Calculations with PBE in VASP 6.6.1, done one candidate at a time, are used to find which of 8 crystals that contain lithium has an effective hole mass of 0.36 mₑ within 0.04 mₑ. Each candidate's band gap, taken from earlier calculations, is shown in the following table.

```
candidate	structure	band gap (eV)
LiAu7O4	C2/m	0.376
NaLiTa2O4	P-3m1	1.607
LiAgCO3	Pm	1.539
Li2ZnSnSe4	I-4	1.484
LiMnPO4	Pnma	2.159
SrLiLaSn3O9	P3m1	1.019
LiMgP	Pnma	0.560
Li6Se2ICl	P4/mmm	3.333
```

Within crystals that contain lithium, earlier results link a larger band gap to a larger effective hole mass in most cases, which guides the choice of candidates.

For LiAgCO3, the first candidate, the calculation gives 1.16 mₑ. Too high a value calls for a smaller band gap. The candidate LiMgP, with 0.560 eV, is calculated next and gives 0.33 mₑ. The search ends here, since this crystal meets the target of 0.36 mₑ.